Which of 12 crystals of four elements reaches a formation energy of -0.5175 eV/atom, within 0.1000 eV/atom? To answer this, I computed the formation energy of one candidate at a time with LDA in Quantum ESPRESSO. Earlier calculations provide the mean nearest-neighbour distance for each of the candidates. These values are collected in the table below.

| candidate | mean nearest-neighbour distance (Å) |
|---|---|
| NiRuSiGe (Pm) | 2.3351 |
| SiGePb2O8 (Pm) | 1.9128 |
| Al6SbAs3N2 (P3m1) | 2.1768 |
| GaInAsP (P3m1) | 2.4087 |
| TaNbW2Mo2 (Amm2) | 2.6976 |
| YAlIn2N4 (P2/m) | 2.1818 |
| BaZr2PbO6 (Cm) | 2.1395 |
| ScAlInN3 (C2/m) | 2.0819 |
| Mn6NiPtN2 (P4/mmm) | 1.9763 |
| HfTaCN (R3m) | 2.2049 |
| GaSb2AsP2 (P3m1) | 2.4888 |
| Ba2HfPbO6 (P4/mmm) | 2.2331 |

Among crystals of four elements, a larger mean nearest-neighbour distance has in earlier calculations mostly gone together with a higher formation energy, and I relied on this to choose the next candidate.

The first candidate was YAlIn2N4, for which I obtained a formation energy of -0.7786 eV/atom. The result lies below the target, which calls for a larger mean nearest-neighbour distance. I took Ba2HfPbO6, at 2.2331 Å, and its calculation gave -2.8835 eV/atom. The result for Ba2HfPbO6 moved away from the target, contrary to the rule of thumb, so the mean nearest-neighbour distance is evidently not all that matters. I continued the search nonetheless. Since the result is below the target, the next candidate was TaNbW2Mo2, with a larger mean nearest-neighbour distance of 2.6976 Å. This gave -0.0789 eV/atom. That is too high. Moving to a smaller mean nearest-neighbour distance, I calculated GaInAsP, whose mean nearest-neighbour distance is 2.4087 Å, and found -0.2568 eV/atom. This is too high, so I turned to a crystal with a smaller mean nearest-neighbour distance: NiRuSiGe, whose mean nearest-neighbour distance is 2.3351 Å. It gave -0.4805 eV/atom. This agrees with -0.5175 eV/atom within the tolerance, so no further candidates needed to be examined.